The band gap of WMoS4 (P-3m1) as a function of the biaxial strain in the (0001) plane

For WMoS4 (P-3m1), the band gap depends on the biaxial strain in the (0001) plane. The aim is a band gap of 0.790 eV, within 0.004 eV. We calculate it with PBE+D3(BJ) in GPAW 26.7.0. The choice of setting is limited. A run can be made at -3, -2, -1 and 0 % only.

At -3 %, the starting point, the value is 0.852 eV.

The value from the first run is too high. That run used the outermost setting, so nothing lies further in that direction. We therefore turn to -2 %, and obtain 0.818 eV.

A linear estimate from the last two results points to about -1.2 %. We take the closest setting, -1 %, and obtain 0.792 eV.

The result is close enough to 0.790 eV. The search is complete after three runs.